Matching a wanted band gap among crystals of space group P1

Which of 12 crystals of space group P1 has a band gap of 2.5 eV, within 0.2 eV? We calculate the band gap for one candidate at a time, with PBE in VASP. The mean atomic mass of each candidate is already known:

\begin{tabular}{lr}
\hline
candidate & mean atomic mass (u) \\
\hline
TlAgTeS & 118 \\
Pb4AsTe2Br & 155 \\
Sc2GaInN4 & 41 \\
AlGa5In2O12 & 40 \\
AlIn3As2P2 & 73 \\
Na2Li2B2O5 & 15 \\
SiGe & 50 \\
Mg4Si2GeSnN8 & 29 \\
GaInAs2 & 84 \\
ZrTi2Si3O12 & 26 \\
TaNbGeSe & 106 \\
LiCuAgTeS3I & 66 \\
\hline
\end{tabular}

For crystals of space group P1, earlier results link a higher mean atomic mass mostly to a smaller band gap. The next candidate is chosen accordingly. We start with AlGa5In2O12. Its band gap comes out as 1.8 eV. Since the value is too low, we pick ZrTi2Si3O12, whose mean atomic mass is lower at 26 u. The result is 4.0 eV. The result is above the target, so the next candidate has a higher mean atomic mass. Mg4Si2GeSnN8, at 29 u, gives 2.6 eV. That matches the target of 2.5 eV, so this crystal is the one sought. The search ends after three runs.